Among 11 crystals of space group R3m that contain sulfur, we look for one with a maximum zone-centre phonon frequency without LO shift of 288 cm⁻¹, to within 5 cm⁻¹. Each candidate is calculated in turn, with PET-OMAD-S in UPET.

The mean atomic mass is already known for every candidate, as listed below.

```
candidate    mean atomic mass (u)
Zn5SeS4                     53.41
Cd2Hg3Se2S3                108.07
ScAgSeS                     65.96
Hg2TeS                     140.21
MgHg4S5                     98.70
Mg3PbS4                     51.04
ZnAlPS                      38.85
Zn2TeS                      72.60
Cd6Hg2Se5S3                 97.92
Mg2Cd6Se5S3                 75.88
Cd2TeS                      96.12
```

Earlier results for crystals of space group R3m that contain sulfur show that those with a higher mean atomic mass mostly have a lower maximum zone-centre phonon frequency without LO shift. We use this to guide the choice.

First up is Cd6Hg2Se5S3, with a maximum zone-centre phonon frequency without LO shift of 234 cm⁻¹. Too low, so we move to a lower mean atomic mass and try Zn2TeS (72.60 u), which gives 296 cm⁻¹. A straight line through the last two results puts the target at a mean atomic mass of about 75.87 u. Of those left, Mg2Cd6Se5S3 comes nearest (75.88 u), and it gives 291 cm⁻¹. This crystal meets the target, and we stop after three runs.